**A step-by-step screen of crystals that contain oxygen for a wanted shear modulus**

The task is to pick out, from 13 crystals that contain oxygen, one that has a shear modulus of 66.4 GPa within 4.0 GPa. We calculate the shear modulus for a single candidate at a time with MACE-MPA-0+D3(BJ), run in MACE. The table below lists the formation energy of all candidates, taken from calculations done earlier.

| candidate | structure | formation energy (eV/atom) |
|---|---|---|
| Si2GeSnO8 | Cmm2 | -2.3281 |
| Al4AsP3O16 | I-4 | -2.6532 |
| Ba3Hf2SnO9 | P4/mmm | -3.2382 |
| Y2TaNbO8 | C2 | -3.3975 |
| YScAl2O6 | P-3m1 | -3.4573 |
| In2SiGeO7 | Cm | -2.1588 |
| MgSn5O6 | Cm | -1.6364 |
| Mg4TiSnO8 | P2/m | -2.7622 |
| Mg3Zn2CdO6 | Cm | -2.1260 |
| SiSn2PbO8 | C2 | -1.7960 |
| ScZn2Ga3O8 | R-3m | -2.2490 |
| HfAl2SnO6 | P4/mmm | -2.6983 |
| LiInSn2O6 | Pmm2 | -1.7118 |

Earlier work on crystals that contain oxygen shows a trend that helps here, since a higher formation energy tends to come with a lower shear modulus. Following this trend, we can pick the next candidate more sensibly.

1. The first candidate is MgSn5O6, and the calculation gives a shear modulus of 16.2 GPa.
2. This is too low, so we next try a crystal with a lower formation energy: Si2GeSnO8, whose formation energy is -2.3281 eV/atom. It gives 149.2 GPa.
3. Estimate by straight line: formation energy ≈ -1.8975 eV/atom. Next SiSn2PbO8 (-1.7960 eV/atom): 28.3 GPa.
4. A linear estimate from the last two results gives a formation energy of about -1.9637 eV/atom. The closest remaining candidate is Mg3Zn2CdO6, at -2.1260 eV/atom. The result is 35.0 GPa.
5. That falls short of the target, so we move to a lower formation energy and calculate ScZn2Ga3O8 (-2.2490 eV/atom). The result is 70.0 GPa.

Since this result falls within the tolerance, we have found the crystal that matches 66.4 GPa, after five runs.